Target: band gap of Si3Ge3N8 (Pm) at 3.51 eV ± 0.02 eV. Variable: biaxial strain in the (001) plane. Method SCAN, program VASP. Structures relaxed beforehand with r2SCAN. Runs are available only at -1.5, -0.75, 0, +0.75 and +1.5 %.

At +0.75 %: 3.65 eV. High by more than the tolerance. Second point at 0 %: 3.76 eV. From a linear fit to the last two runs, target near +1.70 %. Closest setting +1.5 % gives 3.51 eV. That meets the tolerance. No further runs needed.